# Which of the crystals of space group Cm meets the band gap requirement

This memo describes a search among 14 crystals of space group Cm for a crystal whose band gap is 3.17 eV, within 0.09 eV. Each candidate is calculated in turn with r2SCAN in GPAW.

For each candidate, the formation energy has been calculated before. These values are collected in the table below.

```
candidate,formation energy (eV/atom)
CoNi4Pt2RuSi8,-0.518
Sc3AlIn3N7,-1.022
Hf2Pt2SeS7,-1.034
Cd4Te3Se,-0.598
Ir3Te5Se,-0.381
Sc3AlIn2N6,-1.215
IrTeSe,-0.367
Al3Sb2As,-0.369
Mg2ZnAl3Sb3Te3,-0.546
Mg5PbTe2Se4,-1.134
HfIn4Si2GeO14,-2.349
Ge2Bi2Te4S,-0.098
Al2B3P2N3,-0.637
In6Sb2As2PN,-0.170
```

In earlier results for crystals of space group Cm, the formation energy and the band gap mostly move in opposite directions, so that a higher formation energy tends to mean a smaller band gap. The candidates are picked with this in mind.

The search begins with Ir3Te5Se. Its band gap is 0.00 eV. That is too low. A candidate with a lower formation energy is needed, so HfIn4Si2GeO14 (-2.349 eV/atom) comes next and gives 3.13 eV. With this result, the search for a crystal near 3.17 eV is complete.